Among 8 crystals that contain silicon, the search is for a crystal with a longitudinal speed of sound of 8.04 km/s, within 0.10 km/s, and the candidates are taken one by one and calculated with SevenNet-l3i5 using SevenNet.

The table below gives the volume per atom of the candidates, taken from earlier calculations.

| candidate | volume per atom (Å³) |
|---|---|
| TiSiO4 (P2) | 16.952 |
| SnSiO4 (P-42_1m) | 10.178 |
| MgSiN2 (P3m1) | 11.212 |
| CoPt2Si6 (P-3m1) | 14.829 |
| Si2As2O (Cmc2_1) | 20.136 |
| Ti3Co3SiGe2 (P-6) | 13.491 |
| Si4PbC5 (R3m) | 11.868 |
| Ni3IrSi4 (Pm) | 12.875 |

Among crystals that contain silicon, a larger volume per atom has mostly gone together with a lower longitudinal speed of sound in earlier results, which provides a guide for the search.

For the first candidate, CoPt2Si6, the result is 4.74 km/s.

The result is too low, so a candidate with a smaller volume per atom is needed, and SnSiO4, at 10.178 Å³, gives 8.06 km/s.

The search therefore ends with this crystal, which matches the target of 8.04 km/s after two runs.